Search over biaxial strain in the (100) plane for a target minimum optical phonon frequency in LaZnPO (P4/nmm)

This report covers a search for the biaxial strain in the (100) plane that gives LaZnPO (P4/nmm) a minimum optical phonon frequency of 61.1 cm⁻¹ within 0.5 cm⁻¹, based on PBE calculations in VASP 6.6.1. Runs can only be made at the following settings: -1, -0.5, 0, +0.5 and +1 %.

Run 1 at 0 %: 59.4 cm⁻¹. The result lies below the target. A second run at -0.5 % is made to find the direction and yields 61.1 cm⁻¹. This agrees with the target within tolerance, which ends the search.